# Searching among crystals that contain titanium for a target elastic constant C44

Among 9 crystals that contain titanium, a crystal is sought with an elastic constant C44 of 20.62 GPa, within a tolerance of 4.00 GPa. The elastic constant C44 of each candidate is calculated in turn with SevenNet-0+D3(BJ), using SevenNet.

Previous calculations supply the following values of the formation energy for the candidates.

| candidate | structure | formation energy (eV/atom) |
|---|---|---|
| NaScTi2O6 | Fm-3m | -2.80 |
| TiSiO4 | I4_1md | -2.86 |
| NaTi2BiO6 | Fm-3m | -2.45 |
| Zr2HfTiSe8 | I-42m | -1.15 |
| Sc4ZrTi2O12 | R-3 | -3.41 |
| ZrTiSe2S2 | P3m1 | -1.36 |
| Mg2TiSiO6 | R3 | -2.92 |
| TiSiO4 | F-43m | -2.90 |
| Sc4Zr2TiO12 | R-3 | -3.44 |

Earlier results for crystals that contain titanium show that those with a higher formation energy mostly have a lower elastic constant C44, and this guides the choice of candidates.

1. The first calculation, for Sc4Zr2TiO12, gives an elastic constant C44 of 105.43 GPa.
2. To lower the result, the search moves to a higher formation energy, selecting ZrTiSe2S2 (-1.36 eV/atom). The value obtained is 9.61 GPa.
3. Being too low, this value points to a crystal with a lower formation energy. NaTi2BiO6, with -2.45 eV/atom, is calculated next and gives 71.45 GPa.

On the basis of the results obtained so far and the criterion that guided the search, the desired crystal would be expected to have a formation energy between -2.45 eV/atom and -1.36 eV/atom. None of the remaining candidates falls within this interval, and the search therefore ends without a match. The closest result was that of ZrTiSe2S2, at 9.61 GPa.